Determination of the biaxial strain in the (0001) plane that gives YB2 (P6/mmm) a prescribed strain normal to the plane

This entry determines the biaxial strain in the (0001) plane at which YB2 (P6/mmm) attains a strain normal to the plane of 0.424 %, within a tolerance of 0.080 %. The calculations use r2SCAN and were run in VASP 6.6.1. It should be understood that results can be obtained solely at -2, -1, +1 and +2 %.

The first run, at +1 %, gives -0.390 %. At this stage the result is too low. It is known that a crystal that is stretched in a plane usually gets thinner across it, and the search therefore moves to -2 %, where the value is 0.893 %. A linear estimate from the last two results places the target near -0.9 %. The run is therefore made at -1 %, the closest setting available, and yields 0.422 %. It agrees with the target of 0.424 % within the tolerance, which concludes the search.